**A crystal with a chosen quasiparticle mass enhancement among crystals of three elements**

Which of 11 crystals of three elements has a quasiparticle mass enhancement of 1.01, within 0.01? Each candidate is calculated in turn. The calculations use PBEsol+DMFT in w2dynamics. The structures used here come from an earlier relaxation with r2SCAN. The DMFT results are for the paramagnetic state at 600 K. Each candidate already has a calculated maximum lasting d-shell moment. The values are as follows.

| candidate | max. lasting moment of a d shell (μB) |
|---|---|
| InAu2Pd (I-4m2) | 0.01 |
| Al4Ni3Ag (Cmmm) | 0.04 |
| TaV3B4 (Imm2) | 0.07 |
| TiTaSi4 (Amm2) | 0.09 |
| TiTaAl6 (P4/mmm) | 0.13 |
| MgNiSb (half-Heusler) | 0.06 |
| Ba6Ni5S15 (R32) | 0.27 |
| MoGeO2 (R-3m) | 0.13 |
| Ti4CN2 (I-4m2) | 0.18 |
| MoSiGe (F222) | 0.05 |
| AlGa2Co2 (P-3m1) | 0.20 |

The candidates are crystals of three elements. For such crystals of three elements, earlier results link a larger maximum lasting d-shell moment with a larger quasiparticle mass enhancement in most cases. The choice relies on this link.

1. TiTaAl6 is calculated first. Its quasiparticle mass enhancement is 1.08.
2. This lies above the target. The search moves to a smaller maximum lasting d-shell moment. The candidate is TaV3B4 (0.07 μB), and it gives 1.16.
3. The value for TaV3B4 lies further off than before. Other things besides the maximum lasting d-shell moment matter. The search proceeds. With the result too high, we chose InAu2Pd, whose maximum lasting d-shell moment of 0.01 μB was smaller. Its calculation gave 1.01.

That is the crystal looked for. No further candidates are needed.